Goal: find the biaxial strain in the (0001) plane that gives GaInSeS (P-3m1) a maximum zone-centre phonon frequency without LO shift of 278.9 cm⁻¹, to within 1.0 cm⁻¹. Method: PBE+D3(BJ) in VASP 6.6.1. The setting is limited to a fixed set. It can take 0, +1.2, +2.4 and +3.6 %, and nothing in between.

We start at 0 %. The result is 306.5 cm⁻¹. The first run used the setting at one end of the range, and its value came out too high. Only settings on one side remain, so +1.2 % is next. It gives 297.0 cm⁻¹. The last two runs define a straight line. It meets the target at roughly +3.5 %. At +3.6 %, the nearest setting, we get 278.7 cm⁻¹. This is within the tolerance. The search ends after three runs.